Sought: the pressure at which HgF2 (fluorite) has an effective hole mass of 2.273 mₑ, within 0.020 mₑ. Calculations with r2SCAN in GPAW. Calculations can be run at 0, 1.5, 3 and 6 GPa and at no other settings.

First run at 0 GPa gives 2.601 mₑ. The first run used the extreme setting, and its value was too high, so only settings on one side remain. Next is 1.5 GPa, giving 2.500 mₑ. The last two runs, joined by a straight line, put the target near 4.9 GPa. At 6 GPa, the closest setting available: 2.276 mₑ. The search is complete after three runs, as this result lies within tolerance.